Which of 12 crystals of space group P3m1 has a density of 4.05 g/cm³, within 0.20 g/cm³? I calculated the density with PET-OMAD-S in UPET, one candidate at a time.

I started from the known mean atomic mass of each candidate:

| candidate | mean atomic mass (u) |
|---|---|
| Ga3InB2P6 | 44 |
| Al2InSbP2 | 59 |
| HfTiMo2CN3 | 59 |
| Ti2AlW2C3 | 66 |
| ZnHgSe2 | 106 |
| BeCd2TeSe2 | 87 |
| Ta2W3C2N3 | 98 |
| Zn2CdS3 | 57 |
| Ga3In4BSb8 | 103 |
| Si3C5 | 18 |
| Ti3TaAl2C2 | 50 |
| ScGa2B3P6 | 34 |

In earlier results for crystals of space group P3m1, a higher mean atomic mass is mostly paired with a higher density. I used that pattern to decide which candidate to try. I started with Ta2W3C2N3, which gives 15.61 g/cm³. Since the value is too high, I chose Si3C5, with a mean atomic mass of 18 u, which is lower. The result is 3.32 g/cm³. The value is too low, so the next candidate has a higher mean atomic mass: ScGa2B3P6, at 34 u, giving 3.52 g/cm³. By a straight line through the last two points, the target should lie at a mean atomic mass near 76 u. I chose Ti2AlW2C3 (66 u) and got 9.32 g/cm³. The linear estimate from the last two results is a mean atomic mass of about 37 u. Ga3InB2P6, with 44 u, is nearest among those left and gives 4.13 g/cm³. With this, the search is over: this crystal is the one I was after.